## Control of volume per atom in Co3RuSi8 (R-3m) by pressure

At which pressure does the volume per atom of Co3RuSi8 (R-3m) come to 13.157 Å³, within 0.030 Å³? Calculations with PBEsol, performed in CP2K, are used to answer this. Calculations are available only at the following settings: 0, 2, 4, 6 and 8 GPa.

The first run, at 8 GPa, gives 12.643 Å³. With the result too low, the next setting is chosen on the side indicated by physics: pressure lowers the volume per atom. The run at 6 GPa returns 12.761 Å³. A linear estimate from the last two runs places the target near -0.7 GPa. The run is therefore made at 0 GPa, the closest available setting, and gives 13.151 Å³. This satisfies the tolerance, and the search is concluded.